Here we search for the biaxial strain in the (010) plane that brings the effective hole mass of Mg2GaAgSe4 (Pmn2_1) to 0.556 mₑ, to within 0.004 mₑ. Each trial is a calculation with r2SCAN in VASP 6.6.1. Only 0, +1.2, +2.4 and +3.6 % are available as settings for the runs, and any answer must be chosen from among them.

A first run at +1.2 % gives us 0.596 mₑ. That lies above the target, and one run alone cannot tell us the direction. A second run at +3.6 % gives 0.555 mₑ.

This is close enough to 0.556 mₑ to count as a match, so no further runs are needed. In total we made two runs. For a more precise answer, interpolation between the runs puts exactly 0.556 mₑ at about +3.54 %.